## Searching films that contain silicon for a given work function

The aim is to find, among 14 films that contain silicon, one with a work function of 4.72 eV (tolerance 0.03 eV). Each candidate is calculated in turn with r2SCAN in the unnamed plane-wave code.

Known mean nearest-neighbour distances from earlier calculations, per candidate:

| candidate | crystal structure | film | mean nearest-neighbour distance (Å) |
|---|---|---|---|
| NiPtSiGe(010) | – | 12 Å, Pt at the surface | 2.3502 |
| CoAuSi2(100) | Pmn2_1 | 5.2 Å | 2.2586 |
| NiPdSi2(010) | Pmc2_1 | 11.9 Å | 2.3262 |
| CoNi2PdSi6Ge2(11-20) | – | 8 Å, Pd at the surface | 2.3432 |
| Ni2Pd3PtSi3(010) | Amm2 | 15.8 Å | 2.3418 |
| TiTaSi4(010) | Amm2 | 5.3 Å | 2.4767 |
| TaSi2(11-20) | P6_222 | 4.0 Å | 2.5176 |
| Hf2TaSi2(100) | P4/mbm | 6.8 Å | 2.5851 |
| BaPt4Si4(100) | I4/m | 4.2 Å | 2.4623 |
| TiTaSi3Ge(110) | – | 8 Å, Ge at the surface | 2.5071 |
| WMoSi4(100) | Cmmm | 9.1 Å | 2.5276 |
| NiPtSi2(010) | Pmn2_1 | 10.8 Å | 2.3267 |
| MoSiSn(0001) | P3_212 | 4.7 Å | 2.5524 |
| TiSi(100) | – | 11 Å, Ti at the surface | 2.6263 |

Earlier results for films that contain silicon show that those with a larger mean nearest-neighbour distance mostly have a smaller work function. That guides the choice here.

I started with TaSi2(11-20). Result: 4.62 eV. Since the value is too low, a smaller mean nearest-neighbour distance is needed. TiTaSi4(010), with 2.4767 Å, gives 4.68 eV. A straight line through the last two results puts the target at a mean nearest-neighbour distance of about 2.4494 Å. The closest remaining candidate is BaPt4Si4(100) (2.4623 Å), which gives 4.52 eV. For BaPt4Si4(100) the value moved away from the target. The tendency with mean nearest-neighbour distance does not hold here. Since the value is too low, a smaller mean nearest-neighbour distance is needed. CoNi2PdSi6Ge2(11-20), with 2.3432 Å, gives 4.74 eV. This crystal meets the target within the tolerance. Total: four runs.